Which of 12 crystals that contain nitrogen has a density of 5.1 g/cm³, within 0.4 g/cm³? Candidates were calculated one after another with PBE in VASP 6.6.1.

The mean atomic mass of each candidate is already known and listed below.

| candidate | mean atomic mass (u) |
|---|---|
| VAl2N3 (P-3m1) | 24 |
| ZnSnN2 (P-4m2) | 53 |
| ZrTiN (P4/nmm) | 51 |
| Al3Ga3N2 (P-3m1) | 40 |
| SiGe2N2 (I4/mmm) | 40 |
| Al3BN2 (P4/mmm) | 20 |
| GaN (I4/mmm) | 42 |
| Si5N (I4/mmm) | 26 |
| SiN (P4/nmm) | 21 |
| Ta3N (P-62m) | 139 |
| Os3N (P6_3/mmc) | 146 |
| Ge2N (R-3m) | 53 |

The choice of the next candidate was based on earlier results for crystals that contain nitrogen, in which a higher mean atomic mass mostly accompanies a higher density. Starting with ZrTiN, we obtain a density of 6.0 g/cm³. With the value above the target, we turned to Al3Ga3N2, whose mean atomic mass is lower at 40 u, giving 5.0 g/cm³. No other candidates were needed, because this crystal meets the target of 5.1 g/cm³ within the tolerance.